**ScCl3 (R-3): the biaxial strain in the (0001) plane needed for a target density**

This search finds the biaxial strain in the (0001) plane that gives ScCl3 (R-3) a density of 2.26 g/cm³, within 0.01 g/cm³. Each run is a PBE+D3(BJ) calculation in the unnamed code. No setting other than 0, +1.5, +3 and +4.5 % can be run.

Starting at 0 %, the value is 2.44 g/cm³. It is known that stretching a crystal usually lowers its density. The value so far is too high, so the search continues with +3 %, which yields 2.32 g/cm³.

Drawing a straight line through the last two points puts the target near +4.5 %. At +4.5 %, the nearest available setting, the value is 2.26 g/cm³. This is within the tolerance, so the search ends.